At which pressure does the mean nearest-neighbour distance of TaMo7 (C2/m) equal 2.649 Å, within 0.002 Å? The question is answered by LDA calculations in GPAW. Results may be obtained at 0, 4, 8 and 16 GPa, but not at intermediate or other settings.

A first calculation at 4 GPa gives a value of 2.681 Å. At this stage the result was too high. It is known that pressure usually brings the atoms closer together. Accordingly, the search moved to 16 GPa, where the calculated value was 2.648 Å. As this is within the tolerance of the target value, no further runs were made. The search required two runs. Interpolation between the runs places exactly 2.649 Å at about 15.64 GPa.